Searching films that contain gallium for a target ionisation energy

Among 14 films that contain gallium, one with an ionisation energy of 4.967 eV (tolerance 0.060 eV) is sought. Each candidate is calculated separately, r2SCAN in the unnamed code. The candidates and their band gaps, as found in earlier calculations, are as follows.

| candidate | crystal structure | film | band gap (eV) |
|---|---|---|---|
| AlGa2AsP2(11-20) | P3m1 | 7.9 Å | 1.503 |
| ScAlGaN3(11-20) | P3m1 | 9.7 Å | 2.306 |
| GaCuO2(11-20) | R-3m | 5.9 Å | 1.007 |
| Al2GaIn3N6(010) | Cm | 5.0 Å | 0.818 |
| Ga2In3As5(11-20) | R3m | 4.2 Å | 1.857 |
| Ga2CO(11-20) | R3m | 6.6 Å | 0.313 |
| GaIn4Bi3As2(100) | I-4m2 | 9.2 Å | 0.203 |
| Sr2TaGaO6(100) | I4/m | 8.3 Å | 3.554 |
| AlGaInP3(010) | Imm2 | 7.9 Å | 1.521 |
| Ga4BSb2As3(11-20) | R3m | 8.0 Å | 0.755 |
| GaN(110) | zinc blende | 6.4 Å | 1.982 |
| AgGaS2(110) | I-42d | 14.0 Å | 2.013 |
| GaInP2(11-20) | P3m1 | 8.0 Å | 1.962 |
| Al2GaIn2P5(11-20) | R3m | 8.0 Å | 1.715 |

For films that contain gallium, earlier results link band gap and ionisation energy: where the band gap is larger, the ionisation energy is mostly higher as well. This sets the order of the search.

Run 1, Al2GaIn3N6(010): 5.124 eV. To bring the value down, Ga4BSb2As3(11-20) is chosen for its smaller band gap (0.755 eV). Result: 4.935 eV. This crystal matches the target within the tolerance, which ends the search after two runs.